**The volume per atom of GeSn2C2 (Imm2) as a function of pressure**

The aim is to find the pressure that brings the volume per atom of GeSn2C2 (Imm2) to 16.809 Å³, to within 0.020 Å³. Calculations use LDA in SIESTA. The available settings are 0, 0.5, 1 and 1.5 GPa, and runs are limited to these.

First, at 0 GPa: 16.925 Å³. So far the result is too high. Given that pressure lowers the volume per atom, 1 GPa is the natural next step, and it gives 16.693 Å³. The linear estimate from the last two runs is about 0.50 GPa. At 0.5 GPa, the nearest setting available, the result is 16.806 Å³. Since this falls within the tolerance, no further run is needed.

The following table gives each run in turn, from first to last.

```
pressure (GPa)  volume per atom (Å³)
0                             16.925
1                             16.693
0.5                           16.806
```